# Search over biaxial strain in the (001) plane for a target density of Si3Ge5Sn2 (I-4m2)

I wanted to know at which biaxial strain in the (001) plane the density of Si3Ge5Sn2 (I-4m2) reaches 4.900 g/cm³, within 0.010 g/cm³. I answered this with calculations using PBEsol in VASP. Only the settings -2.4, -1.2, 0, +1.2 and +2.4 % are open to calculation here.

At 0 %, the first run gives 4.758 g/cm³.

The current value is too low. From physics, stretching a crystal usually lowers its density. The next setting is therefore -1.2 %, and there the value is 4.827 g/cm³.

A straight line through the two latest runs points to about -2.5 %. The nearest available setting is -2.4 %, where I obtained 4.900 g/cm³.

This is within the tolerance, so I ended the search here.